Selecting among crystals that contain carbon by Young's modulus

Among 14 crystals that contain carbon, we searched for one with a Young's modulus of 119.54 GPa, within 20.00 GPa, calculating the Young's modulus with PET-OMat-S in UPET for one candidate at a time. The following table lists the candidates together with their volume per atom, taken from earlier calculations.

| candidate | structure | volume per atom (Å³) |
|---|---|---|
| GeSn2C | R3m | 22.82 |
| Ta2Nb3CN4 | Amm2 | 11.16 |
| Ta3Nb2WC6 | P-62m | 11.46 |
| Mg3NiC4 | Immm | 10.78 |
| MgGaB2C2 | Pmm2 | 10.87 |
| Nb4CrC2N3 | P-6m2 | 10.68 |
| Hf4Nb2C3N3 | Pm | 11.81 |
| Ti3NbC4 | P-43m | 13.56 |
| Pd4C | Pm-3m | 14.02 |
| Co3C | R-3c | 9.64 |
| Ti4AlCN4 | R3m | 9.59 |
| Zr3CN2 | P6_3/mmc | 12.47 |
| GeC7 | P-43m | 7.22 |
| Ge13C3 | Cm | 19.09 |

For crystals that contain carbon, earlier results indicated that the Young's modulus was mostly lower when the volume per atom was larger. The choice of candidates followed this trend.

First, 356.12 GPa was obtained for Ta3Nb2WC6.

This result was too high, so a crystal with a larger volume per atom was taken next: Ge13C3, with 19.09 Å³, gave 118.23 GPa.

The result met the target of 119.54 GPa within the tolerance, and this crystal was taken as the one sought.